# Selecting from films that contain silicon by ionisation energy

Target: an ionisation energy of 4.408 eV within 0.100 eV, among 14 films that contain silicon. Each candidate is calculated in turn with PBE in CP2K 2026.2. Before these calculations, all structures were relaxed with PBEsol.

Earlier calculations give the band gap of each candidate:

```
candidate       crystal structure                               film  band gap (eV)
Si3GeCl(010)                    –  13 Å, H-capped, Cl at the surface          0.665
Si6Ge3C(010)                   Cm                              3.8 Å          0.730
Si2Ge5C(11-20)               P3m1                              9.4 Å          0.171
Si4Br(111)                      –  13 Å, H-capped, Br at the surface          0.906
CaMgSi(001)                  Pnma                              8.2 Å          0.223
SnGeSiC(11-20)               P3m1                              3.7 Å          0.728
Si2GeC(100)                Pmn2_1                              6.8 Å          0.360
MgSiN2(110)                 I-42d                              9.8 Å          2.680
LaTaSi2O8(100)              I-4m2                             10.3 Å          3.025
Si3Ge2C(11-20)               P3m1                              3.6 Å          0.533
Si2Ge(11-20)                 P3m1                    5.9 Å, H-capped          1.556
Si3GeC(010)                    Cm                              3.5 Å          0.873
Si3Ge(100)                   C2/m                    6.3 Å, H-capped          1.491
Sc2Si2O7(110)                C2/m                             10.2 Å          4.185
```

For films that contain silicon, earlier results link a larger band gap mostly to a higher ionisation energy. The choice of candidates follows this. Candidate 1 is Sc2Si2O7(110), with an ionisation energy of 7.350 eV. Above the target, so a smaller band gap is tried next. Si4Br(111), at 0.906 eV, gives 5.272 eV. The result is too high, which points to a smaller band gap. The next candidate is therefore Si2Ge5C(11-20), with a band gap of 0.171 eV, and it gives 4.478 eV. Match found after three runs: this crystal meets 4.408 eV within tolerance.